# Searching crystals of space group P-4m2 that contain arsenic for a target estimated Vickers hardness

We calculate the estimated Vickers hardness of 10 crystals of space group P-4m2 that contain arsenic one by one with PBEsol in the unnamed plane-wave code until one reaches 3.4 GPa within 0.1 GPa. The following table shows the formation energy of each candidate, taken from earlier calculations.

\begin{tabular}{lr}
\hline
candidate & formation energy (eV/atom) \\
\hline
GaIn3As2N2 & 0.06 \\
Ga3AlAs4 & -0.34 \\
GaIn3Sb2As2 & -0.12 \\
GaInAs2 & -0.24 \\
GaIn3As2P2 & -0.22 \\
Al3AsP2 & -0.53 \\
AlInAs2 & -0.31 \\
In3AsP2 & -0.20 \\
In2AsP & 0.07 \\
In2SbAs & 0.02 \\
\hline
\end{tabular}

Earlier results establish a rule that holds for crystals of space group P-4m2 that contain arsenic: as the formation energy rises, the estimated Vickers hardness mostly falls. This rule steers the search.

For the first candidate, AlInAs2, the calculation yields 4.9 GPa. Since the result is too high, the next candidate has a higher formation energy. We choose GaIn3Sb2As2 (-0.12 eV/atom) and obtain 3.4 GPa. The result matches the target within the tolerance, which identifies this crystal as the one sought.